The volume per atom of CoB (Pnma) is to be brought to 7.818 Å³, within 0.030 Å³, by varying the share of Co replaced by Mn. Each run is a PBEsol calculation in the unnamed plane-wave code. Only the settings 0, 25, 50, 75 and 100 % are available for runs.

The first run, at 25 %, gives 7.659 Å³.

Too low. With one run the direction is unknown, so a second run is made at 75 %. It gives 7.939 Å³.

A linear estimate from the last two runs gives about 53 %. The next run uses the nearest setting, 50 %, and gives 7.813 Å³.

This matches the target of 7.818 Å³ within the tolerance, so the search ends after three runs.